Which of the crystals of three elements has the wanted electron mean free path at 300 K

Which of 12 crystals of three elements has an electron mean free path at 300 K of 15.46 nm, within 0.40 nm? The electron mean free path at 300 K is calculated for one candidate at a time, with r2SCAN in the unnamed plane-wave code.

Earlier calculations give the Drude plasma energy of each candidate. The table lists them.

```
candidate          Drude plasma energy (eV)
Al3PtRu2 (Cmmm)                       5.239
BaAlGa (P-6m2)                        2.853
ZrRu2Si2 (I4/mmm)                     5.146
Nb2MoN3 (P-6m2)                       4.027
LaAlSi (P-6m2)                        2.382
Sc2PSe (R-3m)                         4.418
TaSiGe (F222)                         3.776
BaCuSn3 (I4mm)                        4.672
La3InO (Pm-3m)                        3.767
Al2CuIr (Heusler)                     7.351
BaMgGa (P4/nmm)                       3.252
InCu4Sn (F-43m)                       6.310
```

We can use a trend here. Earlier results for crystals of three elements show that the electron mean free path at 300 K is mostly longer where the Drude plasma energy is higher. This points to the next candidate.

1. First up: BaAlGa, with an electron mean free path at 300 K of 4.42 nm.
2. That is too low. So a crystal with a higher Drude plasma energy comes next: Sc2PSe, whose Drude plasma energy is 4.418 eV. It gives 9.08 nm.
3. Draw a straight line through the last two results. It reaches the target near a Drude plasma energy of 6.561 eV. The closest remaining candidate is InCu4Sn (6.310 eV), which gives 15.50 nm.

This is within the tolerance. It is the crystal we were looking for.